Biaxial strain in the (110) plane as a control on the in-plane stress of ZnGeP2 (I-42d)

We ask at which biaxial strain in the (110) plane the in-plane stress of ZnGeP2 (I-42d) reaches -1.5 GPa, within 0.2 GPa, and answer with PBEsol calculations in the unnamed plane-wave code. Runs are available at -1, -0.5, +0.5 and +1 % and at no other setting.

Our first run uses -1 % and returns -1.8 GPa. With the value too low, the study turns to the side that the physics favours, because more stretching needs more tensile stress. It runs +0.5 % and obtains 0.9 GPa.

The runs at -1 % and +0.5 % enclose the target. We choose -0.5 % in between and obtain -0.9 GPa. Between -1 % and -0.5 %, two adjacent settings, the result passes through -1.5 GPa. Neither setting comes within the tolerance, and the search ends here. -1 % lies closest with -1.8 GPa. A straight line through both results meets the target at about -0.83 %.

The following table records all runs of this study in the sequence in which we perform them.

```
strain (%)  in-plane stress (GPa)
-1                           -1.8
0.5                           0.9
-0.5                         -0.9
```